At which biaxial strain in the (0001) plane does the band gap of GaInO3 (R-3) reach 3.23 eV, within 0.01 eV? Calculations with HSE06@PBE in GPAW are used to find out. The geometries come from an earlier relaxation with r2SCAN. For this, the options are -0.5, 0, +0.5 and +1 %, with nothing outside that list.

First up is +1 %, giving 3.14 eV. Run one used an extreme setting, and its value was too low. That leaves settings on one side only, and 0 % comes next, giving 3.28 eV.

The last two runs, joined by a straight line, suggest about +0.36 %. At +0.5 %, the nearest setting on offer, the result is 3.22 eV. This result is within tolerance, and the search is done.